Among 9 crystals that contain cadmium, the aim was a formation energy of -1.0033 eV/atom to within 0.0500 eV/atom. Each candidate was calculated in turn with SevenNet-0+D3(BJ) in SevenNet.

For guidance, the mean atomic mass was already available for every candidate, as listed.

```json
[
  {"candidate": "CdAgHCO3", "structure": "P-6m2", "mean atomic mass (u)": 40.19},
  {"candidate": "Zn2BeCdTe2Se2", "structure": "Cmm2", "mean atomic mass (u)": 83.17},
  {"candidate": "CdI2", "structure": "P6_3mc", "mean atomic mass (u)": 122.07},
  {"candidate": "CaMgCd2Cl8", "structure": "P2/m", "mean atomic mass (u)": 47.73},
  {"candidate": "Cd5SeS4", "structure": "Imm2", "mean atomic mass (u)": 76.93},
  {"candidate": "CdO", "structure": "zinc blende", "mean atomic mass (u)": 64.20},
  {"candidate": "InCdBiTe", "structure": "R3m", "mean atomic mass (u)": 140.95},
  {"candidate": "Be4CdSe5", "structure": "I-4m2", "mean atomic mass (u)": 54.33},
  {"candidate": "ZrTa2CdO8", "structure": "Cm", "mean atomic mass (u)": 57.79}
]
```

In earlier results for crystals that contain cadmium, the formation energy was mostly higher when the mean atomic mass was higher. The candidates were chosen with this in mind.

We started with CaMgCd2Cl8, which gave -1.7772 eV/atom.

Too low: the next choice was Zn2BeCdTe2Se2, whose mean atomic mass was higher at 83.17 u. The result was -0.4840 eV/atom.

Following a straight line through the last two points to a mean atomic mass of about 68.94 u, we chose CdO (64.20 u). The result was -1.0375 eV/atom.

This was the crystal being looked for, and the search ended there.